Which of these 8 crystals of two elements reaches an elastic constant C33 of 107 GPa? A miss of up to 20 GPa is allowed. We compute the elastic constant C33 of one candidate after another, using vdW-DF-C09 in SIESTA.

Each candidate's formation energy is already known from earlier work. Here they are.

| candidate | formation energy (eV/atom) |
|---|---|
| PtSe2 (CdI2 type) | −0.30 |
| In2Te5 (I4/m) | −0.19 |
| Mg3P2 (P-3m1) | −0.66 |
| Ge3C (P3m1) | 0.60 |
| RuW (WC type) | 0.09 |
| RhW (WC type) | −0.08 |
| NaN3 (R-3m) | −0.40 |
| PdPb2 (I4/mmm) | −0.14 |

In crystals of two elements, formation energy and elastic constant C33 mostly move together. Those with a higher formation energy tend to have a higher elastic constant C33. We choose with this in mind.

1. We begin with RhW. It gives 584 GPa.
2. The result is above the target. We move to Mg3P2, with a lower formation energy of −0.66 eV/atom. Its result is 97 GPa.

This crystal meets the target of 107 GPa. The search is complete.